Target: a lattice parameter c of 7.26 Å for Sb2O5 (P2_1/c), give or take 0.01 Å. The setting to find is the pressure. Calculations are done with SevenNet-0 in SevenNet. The available settings are 0, 2.5, 5 and 10 GPa. There are no runs at any other setting.

At 0 GPa, the result is 7.30 Å. The value so far is too high. Since pressure usually shortens the lattice parameters, the next setting to try is 2.5 GPa, on the side that this points to. It gives 7.25 Å. That is within the tolerance, so the search stops here. Between the runs, interpolation puts exactly 7.26 Å at roughly 2.00 GPa.